Using GPAW 26.7.0 with PBEsol, we calculate the maximum atomic spin moment of 8 crystals of space group Cmmm that contain palladium one at a time, until one reaches 3.764 μB within 0.080 μB. Known values of the volume per atom, taken from earlier calculations, are given for all candidates in the table.

```
candidate,volume per atom (Å³)
MnPd7,14.46
MnPd5,14.41
Ni3Pd,11.61
Fe2PdPt,13.38
Co2NiPd,11.68
Fe4Co5Pd,11.46
Fe3Pd,12.48
Co3Pd,11.69
```

Guiding the search is a trend seen earlier in crystals of space group Cmmm that contain palladium, whose members with a larger volume per atom mostly show a larger maximum atomic spin moment.

We start with Co2NiPd, which gives 1.783 μB. The value lies below the target. Next is MnPd7, whose volume per atom of 14.46 Å³ is larger, and it gives 3.701 μB. With this result, the crystal that was looked for is found after two runs.